## Tuning the band gap of Al5GaSb4P2 (Cm) through the strain along [010] under uniaxial stress

The band gap of Al5GaSb4P2 (Cm) should come to 0.263 eV, within 0.009 eV. I searched for the strain along [010] under uniaxial stress that does this, using PBEsol in Quantum ESPRESSO 7.5. Keep in mind that the settings are limited to 0, +1.5, +3 and +4.5 %.

I started at 0 %. That gave 0.435 eV. The value from the first run was too high, and that run already used an extreme setting. So the search can only go one way. +3 % comes next and gives 0.346 eV. From the last two runs, a linear estimate gives roughly +5.8 %. So I ran +4.5 %, the nearest setting. That gave 0.264 eV. This lies within the tolerance of the target. The search took three runs.